**A target elastic constant C12 among crystals of four elements**

Aim: among 13 crystals of four elements, find one with an elastic constant C12 of 33.30 GPa, within 4.00 GPa. Candidates are calculated one by one with SevenNet-l3i5 in SevenNet 0.13.0. The table lists the volume per atom of each candidate, as known from earlier calculations.

| candidate | structure | volume per atom (Å³) |
|---|---|---|
| Y2ScGaN4 | I4/mmm | 13.055 |
| AlGa4AsP4 | R3m | 21.312 |
| LuFe6Si3Ge3 | P-6m2 | 13.162 |
| Zn2AuPtGe2 | R-3m | 18.766 |
| Ti2SnPb3O9 | P-3m1 | 13.174 |
| Ca2TiMoO6 | Fm-3m | 12.425 |
| Sr2NiCuSb2 | P-6m2 | 25.843 |
| Ca3TiAs2C | P-6m2 | 22.820 |
| Zn4CdTe4Se | R3m | 29.630 |
| Al2InAsP2 | P3m1 | 23.370 |
| CaHf2SnO6 | P4/mmm | 14.014 |
| RbLaHf2O6 | P4/mmm | 14.198 |
| Cs2HgPBr6 | P4/mmm | 34.547 |

For crystals of four elements, earlier results suggest that the elastic constant C12 is mostly lower where the volume per atom is larger, so the choice follows the volume per atom.

Starting with AlGa4AsP4, the calculated elastic constant C12 is 48.33 GPa. The result is too high. Next comes Al2InAsP2, whose volume per atom is larger (23.370 Å³). It gives 40.09 GPa. A straight line through the last two results puts the target at a volume per atom of about 25.066 Å³. Of those left, Sr2NiCuSb2 comes nearest (25.843 Å³) and gives 58.85 GPa. Sr2NiCuSb2 breaks the rule of thumb and moves away from the target. Since volume per atom is not all that counts, the search goes on. To come down, the next choice is Zn4CdTe4Se, whose volume per atom of 29.630 Å³ is larger. It gives 31.37 GPa. The result meets the target of 33.30 GPa, which ends the search with this crystal.